This search looks for the pressure that gives Fe4Te3S (I4mm) a lattice parameter c of 11.57 Å ± 0.05 Å. The runs are made with PBE+D3(BJ) in VASP. The available settings are limited to 0, 3, 6 and 12 GPa.

The search starts at 0 GPa. The result is 12.21 Å. So far the value is too high. It is known that pressure usually shortens the lattice parameters. This points to 6 GPa as the next setting. The result is 11.57 Å. This lies within the tolerance. The search ends after two runs.